Which of these 15 crystals of space group Cm has an effective electron mass of 0.28 mₑ, to within 0.02 mₑ? We find out by calculating candidates one after another with r2SCAN in VASP 6.6.1.

Earlier calculations give the following band gap for each candidate.

| candidate | band gap (eV) |
|---|---|
| Hf2Sn2S5O3 | 0.83 |
| Cd2Pb3TeSe4 | 0.61 |
| AlGa2In3Sb6 | 0.30 |
| Hf2Sn2SeS7 | 0.60 |
| Mg4ZnCdTe6 | 2.34 |
| ScTa2InO8 | 3.47 |
| AlIn7N8 | 0.47 |
| LaLu5Al2O12 | 4.60 |
| Y2Sc3Al3N8 | 1.28 |
| Zn4Te2SeS | 1.38 |
| ZrSnPb2O6 | 3.06 |
| CaMg2CdO4 | 2.29 |
| Mg2ZnCd2O5 | 1.31 |
| GaIn2AsP2 | 0.85 |
| Zr2SnPb3O9 | 3.50 |

For crystals of space group Cm, earlier results point to a trend: the band gap and the effective electron mass mostly rise together. So a larger band gap suggests a larger effective electron mass, and we pick accordingly.

1. For the first candidate, Hf2Sn2S5O3, the effective electron mass is 0.34 mₑ.
2. That is too high, so we move to a crystal with a smaller band gap: Hf2Sn2SeS7, at 0.60 eV. It gives 0.27 mₑ.

That matches the target of 0.28 mₑ, and the search ends with this crystal.